## Locating a target value of minimum direct gap among sheets that contain selenium

Which of 10 sheets that contain selenium has a minimum direct gap of 1.484 eV within 0.070 eV? To answer this, candidates were calculated one after another using PBEsol+D3(BJ) as implemented in GPAW 26.7.0.

The following table lists, for each candidate, the mean nearest-neighbour distance established in earlier calculations.

```
candidate	form	mean nearest-neighbour distance (Å)
In2SeS	turned 180°, S over Se	2.5606
Ga2TeSe	4 layers	2.4877
In2TeSe	single layer	2.7087
BiSbTe2Se	single layer	2.9356
Al2TeSe	single layer	2.5353
Al2SeS	2 layers	2.3699
GaSe	parallel, Se over Se	2.4409
SnPbSe2	single layer	2.7362
Ga2SeS	single layer	2.3957
SbAsTe2Se	single layer	2.8110
```

Among sheets that contain selenium, a larger mean nearest-neighbour distance has in earlier results mostly gone with a smaller minimum direct gap. The selection of candidates was guided accordingly.

1. The first candidate is Al2TeSe, for which the minimum direct gap comes out at 1.906 eV.
2. The value lies above the target. The next candidate, In2TeSe, has a larger mean nearest-neighbour distance of 2.7087 Å and yields 1.158 eV.
3. The value lies below the target. The next candidate, In2SeS, has a smaller mean nearest-neighbour distance of 2.5606 Å and yields 1.521 eV.

This crystal is therefore the one sought, and the search ends here.